Screening crystals of space group R3m for a given band gap

This section asks which of 11 crystals of space group R3m reaches a band gap of 0.47 eV, to within 0.09 eV. Candidates are calculated one by one with LDA (VWN) in FLEUR. The crystal structures had been relaxed with PBEsol before these calculations. The following table lists the mean atomic mass, which is known for every candidate.

| candidate | mean atomic mass (u) |
|---|---|
| Co2Cu4Pt | 81.02 |
| Si2GeN4 | 26.40 |
| Si3Ge | 39.22 |
| ScAl2InN4 | 33.72 |
| Ga2AsP | 61.34 |
| Si3C | 24.07 |
| LaYCO | 63.96 |
| In2BrN | 80.89 |
| GaInAs2 | 83.60 |
| CaTiO3 | 27.19 |
| ZnCdTeSe | 96.09 |

Among crystals of space group R3m, a higher mean atomic mass mostly goes with a smaller band gap, as earlier results show. The search uses this to choose the next candidate.

Beginning with CaTiO3, the calculated band gap is 2.30 eV. The result is above the target. The next candidate, In2BrN, has a higher mean atomic mass of 80.89 u and gives 0.55 eV. This crystal is therefore the one that was sought.